## A search among crystals that contain lead for a prescribed effective hole mass

The target is an effective hole mass of 2.796 mₑ, within 0.070 mₑ, among 16 crystals that contain lead. The effective hole mass is obtained for one candidate at a time from r2SCAN calculations in GPAW. Earlier calculations provide the band gap for each candidate, as given in the following table.

<table>
<tr><th>candidate</th><th>band gap (eV)</th></tr>
<tr><td>CsPbI2Cl (P4/mmm)</td><td>1.726</td></tr>
<tr><td>CdPbTe2 (I4/mcm)</td><td>0.460</td></tr>
<tr><td>PbZrO3 (I4/m)</td><td>2.740</td></tr>
<tr><td>Ba4Hf5PbO15 (P4/mmm)</td><td>3.962</td></tr>
<tr><td>PbTiO3 (P4mm)</td><td>2.111</td></tr>
<tr><td>HfTiPb2O6 (R3m)</td><td>2.950</td></tr>
<tr><td>TlPbI3 (Pnma)</td><td>2.671</td></tr>
<tr><td>HgPb5S6 (P-6m2)</td><td>0.454</td></tr>
<tr><td>ZnPbSeS (P3m1)</td><td>0.777</td></tr>
<tr><td>PbF2 (P4_12_12)</td><td>4.674</td></tr>
<tr><td>SnPbB2O6 (R-3)</td><td>4.103</td></tr>
<tr><td>TlPbI2Br (Pmmm)</td><td>1.242</td></tr>
<tr><td>Ti2SnPbO6 (Amm2)</td><td>1.837</td></tr>
<tr><td>Zn3Pb3Te5S (P3m1)</td><td>0.930</td></tr>
<tr><td>CaZrHfPbO6 (R3m)</td><td>4.161</td></tr>
<tr><td>CsPbCl3 (cubic perovskite)</td><td>2.395</td></tr>
</table>

Among crystals that contain lead, a larger band gap has mostly gone with a larger effective hole mass in earlier results, and the search makes use of this.

Starting with PbZrO3, the calculation gives an effective hole mass of 1.118 mₑ. As the value falls short of the target, the next candidate is chosen with a larger band gap. This is PbF2 (4.674 eV), which yields 2.771 mₑ. This crystal is the one looked for, and no further candidates need to be examined.